The search concerns Ge (diamond): which thickness of a hydrogen-capped film with (001) faces gives a band gap of 1.0 eV, within 0.1 eV? It is carried out with PBEsol in CP2K. Runs can be performed at the following settings only: 4.3, 10, 15.6 and 21.3 Å.

The search begins at 15.6 Å, which gives 0.5 eV.

The result falls short of the target. To learn the direction, a second run is made at 4.3 Å. It gives 2.0 eV.

The target is enclosed by the runs at 4.3 Å and 15.6 Å, so 10 Å is run next and gives 1.0 eV.

The target is reached within the tolerance, and the search is stopped.